For Ru (hcp), the biaxial strain in the (10-10) plane is sought at which the density equals 12.53 g/cm³ to within 0.01 g/cm³. The runs use EAM in LAMMPS 22 Jul 2025. Calculations can be done at -2.4, -1.6, -0.8 and 0 % and at no other setting.

The first run, at -0.8 %, gives 12.46 g/cm³.
It is known that stretching a crystal usually lowers its density. With the current value too low, the search continues at -2.4 %, which yields 12.60 g/cm³.
The last two runs, joined by a straight line, point to about -1.60 %. At -1.6 %, the nearest setting available, the result is 12.54 g/cm³.
This agrees with 12.53 g/cm³ to within the tolerance, and the search is complete.